Of 8 carbon-doped crystals that contain silicon, we looked for one with a maximum gap near the Fermi level of 0.46 eV to within 0.09 eV, calculating the maximum gap near the Fermi level with PBEsol in Quantum ESPRESSO 7.5 for one candidate at a time. Values of change in volume per atom for all candidates were already available from earlier calculations:

```
candidate   crystal structure                                                               defect  change in volume (%)
ZrSi2Ge3N8               R-3m                                            C-doped, cell of 28 atoms                  0.77
Si2GeN4                    Cc                                            C-doped, cell of 28 atoms                  1.17
ZnSiN2                    R3m  C-doped, −1.2% biaxial strain in the (0001) plane, cell of 28 atoms                  0.62
Si                    diamond                                            C-doped, cell of 32 atoms                 -3.93
SrSi6N8                  Imm2                                            C-doped, cell of 30 atoms                  0.86
SiB3                     Imma                                            C-doped, cell of 32 atoms                 -0.91
Si2N2O                 Cmc2_1                                            C-doped, cell of 30 atoms                  1.44
Si3N4                  P6_3/m                                            C-doped, cell of 42 atoms                  0.95
```

The choice was guided by earlier results for carbon-doped crystals that contain silicon: a larger change in volume per atom mostly went with a larger maximum gap near the Fermi level.

First, C-doped SrSi6N8 was calculated and gave 1.83 eV. This was too high, so the next candidate had a smaller change in volume per atom: C-doped SiB3, at -0.91 %. It gave 1.39 eV. The result was above the target, so C-doped Si came next, at a smaller change in volume per atom of -3.93 %. It gave 0.40 eV. This was the crystal the search had been looking for, found after three runs.